Among 11 crystals that contain germanium, which one reaches a longitudinal speed of sound of 5.62 km/s, within 0.10 km/s? We calculate the longitudinal speed of sound with PET-OMAD-S in UPET, candidate by candidate. For each candidate, earlier calculations provide the mean nearest-neighbour distance. These values are collected below.

```json
[
  {"candidate": "CdAg2GeSe4 (I-42m)", "mean nearest-neighbour distance (Å)": 2.4790},
  {"candidate": "Ge5Sn3 (P-43m)", "mean nearest-neighbour distance (Å)": 2.5506},
  {"candidate": "NbGeO4 (I-4m2)", "mean nearest-neighbour distance (Å)": 1.9735},
  {"candidate": "CuAg3Ge2S6 (P1)", "mean nearest-neighbour distance (Å)": 2.2893},
  {"candidate": "Ge3TeSe2 (P2/m)", "mean nearest-neighbour distance (Å)": 2.8145},
  {"candidate": "NaGe2 (CdI2 type)", "mean nearest-neighbour distance (Å)": 2.6902},
  {"candidate": "MgAl2GeN4 (I-4)", "mean nearest-neighbour distance (Å)": 1.9089},
  {"candidate": "GeSn2Te3Se (Cm)", "mean nearest-neighbour distance (Å)": 2.8179},
  {"candidate": "SiGe (Imm2)", "mean nearest-neighbour distance (Å)": 2.3768},
  {"candidate": "SiGe3Sn2 (Imm2)", "mean nearest-neighbour distance (Å)": 2.5191},
  {"candidate": "WGeO5 (Amm2)", "mean nearest-neighbour distance (Å)": 1.8620}
]
```

For crystals that contain germanium, mean nearest-neighbour distance and longitudinal speed of sound tend to move in opposite directions. A larger mean nearest-neighbour distance mostly means a lower longitudinal speed of sound. This trend steers the search. We calculate Ge3TeSe2 first. Its longitudinal speed of sound is 4.09 km/s. Too low. The next choice is SiGe3Sn2, whose mean nearest-neighbour distance is smaller, at 2.5191 Å. Its result is 4.29 km/s. Below the target, so we move to a smaller mean nearest-neighbour distance. SiGe (2.3768 Å) yields 5.65 km/s. This is the crystal we wanted. No further candidates are needed.